Using vdW-DF-C09 in SIESTA, we work through 13 crystals of space group P4/mmm, one at a time, in search of a mean nearest-neighbour distance of 2.5704 Å within 0.0300 Å.

The mean atomic mass of each candidate is already known and appears in the following table.

| candidate | mean atomic mass (u) |
|---|---|
| ZrHfSi2 | 81 |
| BaZrAl2O6 | 38 |
| ZnSnS2 | 62 |
| Ti5Ru3 | 68 |
| NaTi2BiO6 | 42 |
| TiNbPb2O6 | 65 |
| ScAlN2 | 25 |
| Mg2HfTiO6 | 37 |
| BaPd2Bi2 | 154 |
| PtRu | 148 |
| CdAg | 110 |
| CaFeCO2 | 28 |
| Al2Cu | 39 |

Earlier results for crystals of space group P4/mmm show that those with a higher mean atomic mass mostly have a larger mean nearest-neighbour distance. This guides the choice of candidates.

For the first candidate, BaZrAl2O6, the calculation yields 2.0062 Å. To bring the result up, we take a crystal with a higher mean atomic mass, namely CdAg at 110 u. Its result is 2.8761 Å. A linear estimate from the last two results places the target near a mean atomic mass of 85 u. The nearest remaining candidate is ZrHfSi2 (81 u), which yields 2.6697 Å. A straight line through the last two results puts the target at a mean atomic mass of about 67 u. Of the remaining candidates, Ti5Ru3 comes closest, with 68 u, and gives 2.6327 Å. The last two results, joined by a straight line, point to a mean atomic mass of about 46 u. Among the candidates left, NaTi2BiO6 with 42 u is nearest, and its result is 2.0819 Å. A straight line through the last two results crosses the target at a mean atomic mass near 65 u. We therefore calculate TiNbPb2O6, whose mean atomic mass of 65 u is closest, and get 2.1385 Å. After six runs, the search ends without a match. The results so far and the rule that guides the search place the wanted crystal at a mean atomic mass between 65 u and 68 u, yet none of the untried candidates falls in this range. The closest result is that of Ti5Ru3, at 2.6327 Å.